We search for the pressure that brings the lattice parameter c of ZrTi6PtSi8 (Pm) to 12.8525 Å, allowing 0.0200 Å, using PET-OMAD-S in UPET. The available runs cover 0, 2.5, 5 and 7.5 GPa and no other settings.

The first run, at 0 GPa, gives 12.9509 Å. So far the result is too high. It is known that pressure usually shortens the lattice parameters. This points to 5 GPa as the next setting, which yields 12.7462 Å. A straight line through the last two runs reaches the target at about 2.4 GPa. The nearest available setting is 2.5 GPa, which gives 12.8459 Å. This is within the tolerance, so the search stops here.